Our question is at what strain along [110] under uniaxial stress the transverse strain of CdHgI2Br2 (P-4m2) reaches 0.199 %, allowing a tolerance of 0.050 %. To answer it, we run calculations with PBE+D3(BJ) in GPAW 26.7.0. Only -1, -0.5, +0.5 and +1 % are available as settings for the runs, and any answer must be chosen from among them.

At +1 %, the starting point of the search, the result is −0.447 %. With a value that is too low, we can use what physics tells us to pick the next setting. In this case a crystal that is stretched in one direction usually shrinks across it, which points toward −0.5 %, and that setting gives 0.232 %. The result lies within the tolerance, which means the search is finished. Reaching 0.199 % took two runs.